# Determination of the shear strain between [001] and [110] at which Mg3ZnO4 (Pm-3m) attains a specified minimum direct gap

At what shear strain between [001] and [110] does the minimum direct gap of Mg3ZnO4 (Pm-3m) reach 3.21 eV, within 0.01 eV? Calculations with PBE+D3(BJ) in SIESTA 5.4.2 are used to answer this. The settings open to calculation are restricted to 0, +1.2, +2.4 and +3.6 %.

Starting at 0 %, one obtains 3.36 eV. At the extreme setting used first, the value was too high. This leaves only the settings on one side to be tried. The run at +2.4 % gives 3.26 eV. Linear estimation from the last two runs suggests +3.6 %. Taking the nearest available setting, +3.6 %, one obtains 3.21 eV. This falls within the tolerance of the target, so the search ends.